We want the share of Si replaced by Ge at which HfSiS (P4/nmm) has a Young's modulus of 210.10 GPa, give or take 1.00 GPa. To find it we run PET-OMAD-S calculations with UPET. Now, runs can be done at 0, 25, 50, 75 and 100 %, but not at any other setting.

Beginning at 75 %, the result is 192.17 GPa.

We're too low, and we need a second point to see the trend, so we run at 25 %. The result is 210.56 GPa.

That result is within the tolerance, and the search ends.

Exactly 210.10 GPa would come at about 26.3 %, interpolating between the runs.